### Screening crystals of space group P6/mmm for a target volume per atom

This section searches 12 crystals of space group P6/mmm for one with a volume per atom of 12.7 Å³, within 0.4 Å³, calculating one candidate at a time with PBE+U in VASP 6.6.1.

Known values of mean atomic mass for all candidates:

```
candidate    mean atomic mass (u)
GdV6Sn4Pb2                  104.0
EuNb6Cd2Sn4                 108.4
GdRe6Sn6                    152.8
Gd2Rh9B4C2                   76.9
Gd2Co9C6                     53.9
GdNi4C                       67.3
NdEu2Ni13B2                  68.5
Eu5Ag19B6                    95.8
Gd2Tl2Bi3Sb                 184.0
EuFe6Ge2Sn4                  85.2
Eu2YMg6Ni9                   59.3
GdCo6Si6                     52.3
```

For crystals of space group P6/mmm, earlier results point to a trend: a higher mean atomic mass mostly comes with a larger volume per atom. The choice of candidates follows it.

The first candidate is GdRe6Sn6, with a volume per atom of 19.2 Å³.

This is too high, so a crystal with a lower mean atomic mass comes next: EuNb6Cd2Sn4, whose mean atomic mass is 108.4 u. It gives 22.1 Å³.

For EuNb6Cd2Sn4, the value moved the wrong way despite the mean atomic mass, which shows that the mean atomic mass does not decide everything. The search continues from here. The next candidate, GdCo6Si6, has a lower mean atomic mass (52.3 u), as the last result was too high. It gives 12.5 Å³.

After three runs, GdCo6Si6 gives 12.5 Å³, which meets the target.